This section finds the biaxial strain in the (001) plane at which YScV2O8 (I-4) has a volume per atom of 10.70 Å³, within 0.02 Å³. The runs use LDA in CP2K 2026.2. Values can be obtained at -1.5, -0.75, 0, +0.75 and +1.5 %, but not in between.

The first setting is 0 %. It gives 10.61 Å³. So far the value is too low. It is known that stretching a crystal usually gives it more volume. The search therefore moves to +1.5 %, which gives 10.79 Å³.

A linear estimate from the last two runs puts the target near +0.75 %. The closest available setting is +0.75 %, which gives 10.70 Å³. This meets the target of 10.70 Å³ within the tolerance. The search is complete.

The following table gives every run in this section, in the order in which it was carried out.

```
strain (%)	volume per atom (Å³)
0	10.61
1.5	10.79
0.75	10.70
```